Which of 11 crystals that contain copper has an elastic constant C33 of 109 GPa, within 7 GPa? We compute the elastic constant C33 one candidate at a time with PET-OMat-S in UPET.

Each candidate's volume per atom, from earlier calculations:

```
candidate             volume per atom (Å³)
Al2Cu (I4/mmm)                        14.5
TiNb3Al2Cu6 (P-3m1)                   14.5
Co3Cu2Pt2 (I4/mmm)                    12.6
Ca2GaCuSe4 (I-42m)                    28.7
Zr2FeCu3 (R-3m)                       14.8
TiCdCu2Te4 (I-42m)                    29.5
AlCuPd2 (I4/mmm)                      13.9
Ti4Al3CoCu8 (P4/mmm)                  13.6
BaNiCu2 (R3m)                         21.0
Al9CuAg2 (P4/mmm)                     16.3
Co3Cu3Pt2 (P4mm)                      12.6
```

The choice is guided by earlier results for crystals that contain copper: where the volume per atom is larger, the elastic constant C33 is mostly lower.

1. First up is Co3Cu2Pt2: 224 GPa.
2. Too high. Next is BaNiCu2, with the larger volume per atom of 21.0 Å³, giving 80 GPa.
3. Too low. Next is Zr2FeCu3, with the smaller volume per atom of 14.8 Å³, giving 197 GPa.
4. Since the value is too high, we pick Al9CuAg2 with its larger volume per atom (16.3 Å³) and obtain 104 GPa.

The target, 109 GPa, is met within tolerance, so the search ends with this crystal after four runs.